We looked among 10 crystals of three elements for one whose minimum optical phonon frequency came to 149.4 cm⁻¹, within 3.0 cm⁻¹, calculating one candidate after another with r2SCAN in the unnamed code.

Earlier calculations had already given the volume per atom of each candidate, as listed below.

```
candidate          volume per atom (Å³)
Hf2TiSi3 (P-3m1)                  18.18
Al2CuAg (P3m1)                    15.08
ScZn2Au (Heusler)                 16.06
MnNi2Ge (Heusler)                 11.99
TaVGe (P3m1)                      16.37
SiGe4Sn (P3m1)                    24.24
Ga6AsN5 (P31m)                    12.86
CdSnAs2 (I-42d)                   28.37
Ba2HfS4 (I4/mmm)                  27.62
SiPbAs2 (I-42d)                   25.19
```

For crystals of three elements, earlier results suggested that a larger volume per atom usually meant a lower minimum optical phonon frequency, so the search followed that lead. First came Al2CuAg, and its minimum optical phonon frequency turned out to be 71.1 cm⁻¹. Since the value was below the target, MnNi2Ge was tried next, with a smaller volume per atom of 11.99 Å³. The result was 147.9 cm⁻¹. This was the crystal in question, since its value lay within the tolerance of the target.